I searched for the pressure that gave SiGe2Sn (Pmm2) a minimum optical phonon frequency of 62 cm⁻¹ within 1 cm⁻¹, calculating each setting with PBE in VASP 6.6.1. The calculations could only be run at 0, 1, 2, 3 and 4 GPa.

The starting point was 0 GPa, and the run there gave 71 cm⁻¹. The result from the first run, made at an end setting, was too high. Because no setting existed past that end, the search could only continue in one direction, and 1 GPa gave 66 cm⁻¹. A straight line through the last two runs reached the target at about 1.8 GPa. The nearest available setting was 2 GPa, which gave 62 cm⁻¹. The result was within the tolerance, which ended the search after three runs.